### Which of the crystals that contain mercury has the wanted effective hole mass?

Which of 12 crystals that contain mercury has an effective hole mass of 0.16 mₑ, to within 0.03 mₑ? We calculate the effective hole mass for one candidate at a time, using HSE06 in VASP. For each candidate, the band gap has been calculated before, and we gather these values in the table below.

```
candidate,band gap (eV)
TiCu2HgS4 (I-42m),1.30
CdHgSeS (P3m1),0.78
GaAgHg2SeS3 (Cm),1.05
InHgPSe (R3m),0.63
Cu2HgSnSe2S2 (Fmm2),0.65
Ag2HgSiTe3O (Cm),1.07
Cu2HgSiSe4 (I-42m),1.03
MgHgS2 (R-3m),2.61
HgPbTe2 (P-4m2),0.45
MgHg2Te3 (P3m1),0.59
GaAgHg2S4 (I-42m),1.22
CdHg2Se3 (Cmc2_1),0.46
```

Among crystals that contain mercury, earlier results show that a larger band gap mostly goes with a larger effective hole mass. This trend helps us decide which candidate to try next.

We start with MgHgS2, for which the calculation gives 0.94 mₑ. This is too high, so we turn to a crystal with a smaller band gap: Cu2HgSiSe4, whose band gap is 1.03 eV. It gives 0.35 mₑ. A linear estimate from the last two points places the target at a band gap of roughly 0.52 eV. We therefore take CdHg2Se3 (0.46 eV), the nearest of those left, and obtain 0.14 mₑ. This crystal is therefore the one we were looking for.